# Crystals that contain aluminium selected by minimum optical phonon frequency

This section identifies which of 11 crystals that contain aluminium has a minimum optical phonon frequency of 71 cm⁻¹, within 3 cm⁻¹. The minimum optical phonon frequency is calculated for one candidate at a time with PET-OMat-S in UPET. Earlier calculations give the bulk modulus of each candidate, as listed in the following table.

| candidate | structure | bulk modulus (GPa) |
|---|---|---|
| Al3Cu3Ru4 | C2/m | 179.8 |
| Al4In | I4/mmm | 59.2 |
| Al6Co3AgIr2 | P-3m1 | 167.2 |
| Al4NiCu2Ag | Pmmm | 118.2 |
| Ti4AlCoN2 | P-6m2 | 163.8 |
| ScAlAs2 | P3m1 | 57.5 |
| Al4CoCu3 | P3m1 | 108.8 |
| Sc2AlInN4 | C2/m | 193.0 |
| AlPb2 | I4/mmm | 32.5 |
| TiAlW | Fmm2 | 155.6 |
| LuScAl2O6 | P-3m1 | 187.9 |

The choice of candidates rests on a trend seen in earlier results for crystals that contain aluminium, where a higher bulk modulus mostly comes with a higher minimum optical phonon frequency. The initial calculation, for LuScAl2O6, yields 103 cm⁻¹. Since the result is too high, Al4NiCu2Ag is chosen next for its lower bulk modulus (118.2 GPa). Its calculation yields 37 cm⁻¹. A straight line through the last two results places the target at a bulk modulus of about 154.1 GPa. Of the remaining candidates, TiAlW comes closest (155.6 GPa) and gives 68 cm⁻¹. This crystal is therefore the one sought, and the search ends.